We seek the pressure that brings the volume per atom of LiFeAgTe2 (C2/m) to 24.15 Å³. The tolerance is 0.20 Å³. Calculations use MACE-MPA-0 in MACE. Calculations are available only at 0, 1.5, 3 and 6 GPa.

At 0 GPa, the result is 26.49 Å³. The value so far is too high. Since pressure lowers the volume per atom, the next run uses 1.5 GPa. It gives 25.29 Å³. A linear estimate from the last two runs gives about 2.9 GPa. We run at 3 GPa, the closest setting, and obtain 24.25 Å³. The tolerance is met, and the search ends here.